Among 10 crystals that contain selenium, we look for one with a maximum instantaneous d-shell moment of 1.736 μB, within 0.040 μB, calculating the maximum instantaneous d-shell moment with PBEsol+DMFT in w2dynamics for one candidate at a time. We used structures that had previously been relaxed with rev-vdW-DF2. DMFT describes the paramagnet at 600 K.

We start from the maximum lasting d-shell moment values of the candidates, which earlier calculations have already provided.

```
candidate  structure  max. lasting moment of a d shell (μB)
VSe2       CdI2 type                                   0.54
NbSe2            R3m                                   0.28
Zn2CrSe4       P-42m                                   2.20
CrCu2Se4       P-42m                                   0.17
Mn2CrSe4       P-42m                                   3.78
HfVSe4         P-3m1                                   0.98
VSeS            R-3m                                   0.48
CrNi2Se4       P-42m                                   0.26
NbSeS           R-3m                                   0.16
VSe2             R3m                                   0.58
```

We are guided by earlier results for crystals that contain selenium, in which a larger maximum lasting d-shell moment mostly came with a larger maximum instantaneous d-shell moment.

First in line is Mn2CrSe4. Its maximum instantaneous d-shell moment is 3.918 μB.

To bring the result down, we pick a crystal with a smaller maximum lasting d-shell moment, namely NbSeS (0.16 μB), and obtain 1.708 μB.

That result lies within the tolerance, which makes this crystal the one sought. The search took two runs in total.